### GeSnSeS (P2_1/m): the biaxial strain in the (001) plane needed for a wanted band gap

Question: what biaxial strain in the (001) plane gives GeSnSeS (P2_1/m) a band gap of 0.951 eV, within 0.010 eV? The runs below use rev-vdW-DF2 as implemented in CP2K. I can run calculations only at the following settings: -2, -1, 0, +1 and +2 %.

The first run, at +2 %, gives 0.975 eV. My first run used the setting at one end of the range, and its result came out too high. That leaves only settings on one side, so I ran +1 % next, which gives 0.944 eV. That is within the tolerance, so the search ends here. An interpolation between the runs places exactly 0.951 eV near +1.23 %.